Search over share of Sn replaced by Hf for a target elastic constant C33 in SnSe2 (CdI2 type)

For SnSe2 (CdI2 type) we set out to find the share of Sn replaced by Hf at which its elastic constant C33 reaches 46 GPa, within 1 GPa, by calculation with PBE+D3(BJ) in the unnamed code. Only the settings 0, 25, 75 and 100 % were available for runs, and no values between them have been computed.

The search opened with a run at 0 %, which gave 31 GPa. After the first run, made at an extreme of the range, came out too low, the direction of the search was fixed, and the following run at 75 % produced 38 GPa. The direction was right but the step was too small, so the following run went further, to 100 %, where we found 46 GPa. This lies within the tolerance, so the search ended here after three runs.